**Finding the pressure at which Mg3Zn2O5 (R-3m) reaches a given minimum direct gap**

The task is to determine at which pressure the minimum direct gap of Mg3Zn2O5 (R-3m) comes to 2.527 eV within 0.010 eV. Each run is an LDA calculation in CP2K 2026.2. The setting cannot be varied freely here, because results can be obtained at 0, 2, 4 and 8 GPa and at no other values.

Starting at 0 GPa, we find 2.391 eV.

The value from the first run, made at an extreme setting, is too low. Because no setting lies further out on that side, the search must turn toward the others, and the next run, with 2 GPa, gives 2.457 eV.

Drawing a straight line through the last two results, we expect the target near 4.1 GPa. We therefore run at 4 GPa, the closest setting available, and obtain 2.520 eV.

This falls within the tolerance, and with it the search ends after three runs in all.